Let us find the biaxial strain in the (11-20) plane at which YAlO3 (P6_3/mmc) reaches a band gap of 5.50 eV, to within 0.02 eV. We try settings one at a time, calculating each with GPAW 26.7.0 at the TASK level. The atomic positions and cell shapes were taken from a relaxation with PBE. The available settings are limited to 0, +1.5, +3 and +4.5 %.

Run one is at 0 % and yields 5.71 eV. We began at one end of the range and got a value above the target. The search can only continue in one direction now. Trying +1.5 % gives 5.62 eV.

Using a linear estimate through the last two points gives about +3.5 %. The nearest setting is +3 %, and there the value is 5.51 eV. That is within the tolerance of the target, so no further runs are needed.